### Identifying, among crystals of three elements, a crystal with a specified formation energy

Among 13 crystals of three elements, a crystal is sought with a formation energy of −1.89 eV/atom, within a tolerance of 0.10 eV/atom. The formation energy of each candidate is calculated in turn with MACE-MPA-0+D3(BJ), using MACE. Previous calculations supply the following values of the mean nearest-neighbour distance for the candidates.

```
candidate  structure  mean nearest-neighbour distance (Å)
BaSr4O5         Immm                                2.561
W2MoSi6         C222                                2.527
Hf3SiO8        P-43m                                1.902
Bi3SbS6         R-3m                                2.732
CsAsO2          Pbcm                                2.079
MgSiO3          C2/m                                1.778
LiNbO3          R-3c                                1.977
In8As7P        I-42m                                2.622
Sc4AlN5         R-3m                                2.188
BiClO         P4/nmm                                2.576
In8SeS7          R3m                                2.542
Mg2Zn5O7         R3m                                1.985
CaSnO3          Amm2                                2.082
```

Previous results for crystals of three elements indicate that the formation energy is mostly higher where the mean nearest-neighbour distance is larger. This relation informs the selection.

The first calculation, for W2MoSi6, gives a formation energy of −0.49 eV/atom. This result is too high, so a crystal with a smaller mean nearest-neighbour distance is taken next: CaSnO3, with a mean nearest-neighbour distance of 2.082 Å. It gives −2.38 eV/atom. A straight line through the preceding two results meets the target at a mean nearest-neighbour distance of approximately 2.197 Å. The candidate closest to this is Sc4AlN5, with 2.188 Å, and it yields −1.94 eV/atom. The result matches the target of −1.89 eV/atom, so this crystal is the one sought.